This record follows a search for the strain along [110] under uniaxial stress that brings the band gap of Ba2TiSnO6 (P4/mmm) to 2.21 eV, within 0.01 eV. All runs used r2SCAN in GPAW 26.7.0. Calculations are available only at the following settings: 0, +1.5, +3 and +4.5 %.

Starting at 0 %, we obtain 2.24 eV. The first run was made at an extreme setting, and the result was above the target. Only one side of the range is left to try. With +3 % the value is 2.16 eV. A straight line through the last two runs reaches the target at about +1.1 %. The nearest setting available is +1.5 %, which gives 2.21 eV. Since this is within the tolerance, the search is complete.